The question now is at which pressure the Drude plasma energy of Li (bcc) reaches 7.2 eV, to within 0.1 eV. I answer it with PBE calculations in GPAW. I can only run the calculation at 0, 1, 2 and 4 GPa, so I will restrict the search to these settings.

The first run, at 0 GPa, gives 6.7 eV. Since the first run sat at the edge of the range and fell short, I can only move in one direction. I take 2 GPa and obtain 7.0 eV. From a straight line through the two latest points I estimate about 3.3 GPa. So I run at 4 GPa, the nearest setting available, and find 7.2 eV. This is near enough to 7.2 eV, and the search is finished.